At which biaxial strain in the (001) plane does VRuO4 (Cmmm) attain a volume per atom of 10.36 Å³, to within 0.02 Å³? This was determined from PBE calculations performed with VASP 6.6.1. Calculations are available only at the following settings: -1, 0, +1 and +2 %.

An initial calculation at 0 % yields 10.24 Å³.

It is known that stretching a crystal usually gives it more volume. As the value so far was too low, the search moved to +1 %, where the result was 10.35 Å³.

With the target of 10.36 Å³ reproduced within the tolerance, the search is complete.